Density of CaCoNiGe2 (I-4m2) and the biaxial strain in the (001) plane required for a given value

This entry determines, by calculations with PBEsol in VASP, the biaxial strain in the (001) plane that brings the density of CaCoNiGe2 (I-4m2) to 6.39 g/cm³ within 0.01 g/cm³. Only the settings -3, -2, -1 and 0 % may be used for the runs.

The search begins at 0 %, which gives 6.33 g/cm³. It is known that stretching a crystal usually lowers its density. With the current value too low, the appropriate next setting is therefore -2 %, giving 6.45 g/cm³. A straight line through the last two runs reaches the target at about -1.0 %. The nearest available setting, -1 %, gives 6.39 g/cm³. That result lies within the tolerance, and the search is complete.